This search goes through 11 crystals that contain gold to find a maximum atomic spin moment of 3.60 μB, within 0.08 μB. One candidate is calculated at a time, using PBE in FLEUR MaX-R8.1.

Previous calculations provide the density of states near the Fermi level for all candidates:

| candidate | structure | DOS within 0.2 eV of the Fermi level (states/eV per atom) |
|---|---|---|
| FeNiAuPt | Pmmm | 0.929 |
| ZnFeNiAu | Pmm2 | 0.896 |
| CrAuSe2 | P-3m1 | 0.245 |
| CoCuAuPt | Pmm2 | 0.905 |
| Fe2CoAu | Pmmm | 0.740 |
| MnAuSb | half-Heusler | 0.474 |
| FeAuIr6 | P4/mmm | 1.296 |
| Mn2ZnAu | P4/mmm | 0.608 |
| MnAuSn | half-Heusler | 0.286 |
| Co2Au3 | R-3m | 1.109 |
| VAu4 | I4/m | 0.903 |

Previous results for crystals that contain gold suggest a link: a higher density of states near the Fermi level mostly comes with a smaller maximum atomic spin moment. The choice of candidates follows this.

MnAuSn is calculated first. The result is 3.99 μB.

The result is above the target. A crystal with a higher density of states near the Fermi level is next, MnAuSb at 0.474 states/eV per atom, and it gives 4.16 μB.

This is against the rule of thumb: MnAuSb lies further from the target. Other factors besides the density of states near the Fermi level matter. The search continues. Since the value is too high, Fe2CoAu is chosen next for its higher density of states near the Fermi level, 0.740 states/eV per atom. It gives 2.71 μB.

Joining the last two results by a straight line suggests a density of states near the Fermi level of about 0.577 states/eV per atom. Mn2ZnAu, at 0.608 states/eV per atom, is the nearest remaining candidate and gives 3.64 μB.

That settles it: this is the crystal that was looked for.